## Finding the share of Ti replaced by Zr that gives Ti4Al3Ga (Pmmm) a chosen lattice parameter b

At what share of Ti replaced by Zr does the lattice parameter b of Ti4Al3Ga (Pmmm) come to 5.9861 Å, give or take 0.0200 Å? This search answers the question with PBE calculations run in the unnamed code. Runs are available at 0, 25, 50, 75 and 100 % and at no other settings.

The first run, at 100 %, gives 6.0856 Å. With the first run at a limit of the range and its value too high, the remaining choices all lie on one side. The run at 50 % yields 5.8346 Å. Drawing a straight line through the last two points puts the target near 80 %. We run the closest available setting, 75 %, and obtain 5.9922 Å. So 75 % is the setting we were looking for. It gives 5.9922 Å, close enough to 5.9861 Å.